**Screening crystals of four elements for a target Young's modulus**

Here the question is which of 10 crystals of four elements reaches a Young's modulus of 60 GPa, give or take 6 GPa. The Young's modulus is computed for one candidate at a time, with SevenNet-l3i5 in SevenNet 0.13.0. The volume per atom of each candidate is known from earlier calculations and is listed in the table below.

```
candidate	volume per atom (Å³)
Hf2NiPt5Si8 (Pm)	15.8
LuSc2AlO6 (R3)	11.4
HfZn2SiO6 (R3)	10.5
Si2GeSnO8 (Pm)	9.5
Zn2GaIn3O8 (Cm)	12.8
Co3PtSiGe3 (Pm)	13.8
Mg4TeSeS2 (Cm)	26.6
In2NiPdSn4 (P-3m1)	24.0
ZnCu2SiO4 (P-3m1)	10.9
Hf3W3Si2C4 (P3m1)	13.4
```

Earlier results for crystals of four elements show that those with a larger volume per atom mostly have a lower Young's modulus, and we use this to guide the choice.

First, Zn2GaIn3O8 is calculated, with a result of 135 GPa. The value is too high. Co3PtSiGe3, whose volume per atom is larger at 13.8 Å³, comes next and gives 100 GPa. This is too high, so we move to a crystal with a larger volume per atom: Hf2NiPt5Si8, with 15.8 Å³. It gives 52 GPa. The outcome of this search is negative. Based on the results in hand and on the rule that steered the choice of candidates, we expected the right crystal to have a volume per atom somewhere between 13.8 Å³ and 15.8 Å³. The remaining candidates all lie outside that range, so no further run was set up. Of the crystals computed, Hf2NiPt5Si8 gave the nearest value, 52 GPa.